### Search over pressure for a set change in volume per atom of YCuSO (Pmm2)

Search for the pressure that brings the change in volume per atom of YCuSO (Pmm2) to -4.3 %, within 0.5 %, using PBEsol calculations in GPAW. Calculations are limited to the settings 5, 10, 15 and 20 GPa.

At 20 GPa the result is -14.1 %. A value below the target at the end of the range leaves only one direction open. The run with 10 GPa comes next and gives -8.4 %. The last two runs, joined by a straight line, meet the target at roughly 2.8 GPa. Using 5 GPa, the nearest available, gives -4.6 %. That meets the target of -4.3 % within tolerance. No further runs needed.